At which pressure does the lattice parameter c of Ti (hcp) reach 4.5449 Å, within 0.0060 Å? Calculations with PBEsol in VASP answer this. Calculations are available only at the following settings: 0, 3, 6, 9 and 12 GPa.

The first run, at 0 GPa, gives 4.5776 Å.

It helps here to recall that pressure usually shortens the lattice parameters. The value obtained so far is too high, so the next run uses 6 GPa, on the side this indicates, and yields 4.5117 Å.

A straight line through the last two runs reaches the target at about 3.0 GPa. The nearest setting available is 3 GPa, which gives 4.5430 Å.

This lies within the tolerance of the target, so the search ends after three runs.